## Searching crystals that contain bismuth for a target effective electron mass

We look for a crystal with an effective electron mass of 2.3 mₑ, allowing 0.1 mₑ, among 11 crystals that contain bismuth. One candidate at a time is calculated with WC in GPAW 26.7.0. Before these calculations, the structures had been relaxed with another method, PBE.

For each candidate, the band gap is already known from previous calculations:

| candidate | structure | band gap (eV) |
|---|---|---|
| LiBiO2 | P6_3/mmc | 0.56 |
| KBiTe2 | R-3m | 1.00 |
| Bi2TeS2 | I4_1md | 1.28 |
| NbBiO4 | Cmmm | 1.39 |
| LaAl2BiO6 | I-42m | 2.45 |
| BiVO4 | I4_1/amd | 2.56 |
| Ga6BiPO14 | R3m | 0.88 |
| BiSbTe2Se | Cm | 0.33 |
| BiSbO4 | Cmmm | 0.76 |
| VMn2BiO7 | Cm | 0.64 |
| LiZrTiBiO6 | Cm | 2.94 |

Within crystals that contain bismuth, the effective electron mass has mostly been larger where the band gap is larger, according to earlier results. This rule, limited to crystals that contain bismuth, steers the choice of candidates.

First calculated is KBiTe2, and the result is 0.1 mₑ.

The result falls short, and the next choice is BiVO4, whose band gap of 2.56 eV is larger. It yields 1.2 mₑ.

The value is too low. A larger band gap should help, so LiZrTiBiO6 (2.94 eV) is next. Its result is 2.3 mₑ.

With this result the search is complete, and this is the crystal that was looked for.